Which of 13 crystals of three elements has a volume per atom of 35.0 Å³ (tolerance 0.8 Å³)? Candidates are evaluated sequentially with SevenNet-l3i5 in SevenNet.

The candidates and their known mean atomic mass:

```
candidate         structure  mean atomic mass (u)
TiMoN                    C2                    53
NaLiS2             P6_3/mmc                    24
Zr3CN2                 C2/m                    52
Ta2Al3C4           P6_3/mmc                    55
AlIn4Sb5                 Cm                   110
Be2TeSe               P-4m2                    56
InAlN2                   Cm                    42
MgZnSe2                R-3m                    62
Sr3Zr2O7             I4/mmm                    46
AlInO3     cubic perovskite                    38
Al3InSb4              P-43m                    85
LaNbO4               I4_1/a                    49
NaTi2O4                Imm2                    26
```

The selection is guided by earlier results for crystals of three elements: in these, mean atomic mass and volume per atom mostly increase together.

1. The first candidate, TiMoN, gives a volume per atom of 12.1 Å³.
2. The result is too low. Next is a crystal with a higher mean atomic mass: AlIn4Sb5, with 110 u. It gives 35.2 Å³.

As this result lies within tolerance of the target value, this crystal is the one sought.